The question was which strain along [11-20] under uniaxial stress brings the maximum zone-centre phonon frequency without LO shift of YScIn2N4 (R-3m) to 585.6 cm⁻¹, give or take 1.0 cm⁻¹. I answered it with PBEsol runs in the unnamed plane-wave code. Keep in mind that the settings are limited to -4.5, -3, -1.5 and 0 %.

At 0 %, the result was 578.5 cm⁻¹. My first run was at an end of the range. The value came out too low. That leaves settings on one side only, so I moved to -3 %. It gives 595.0 cm⁻¹. A straight line through the two latest results hits the target near -1.3 %. The nearest setting is -1.5 %, and there the result was 585.9 cm⁻¹. This lies within the tolerance of the target. The search took three runs.

This table sums up the runs above, in order.

```
strain (%)  max. phonon at Γ, no LO shift (cm⁻¹)
0                                          578.5
-3                                         595.0
-1.5                                       585.9
```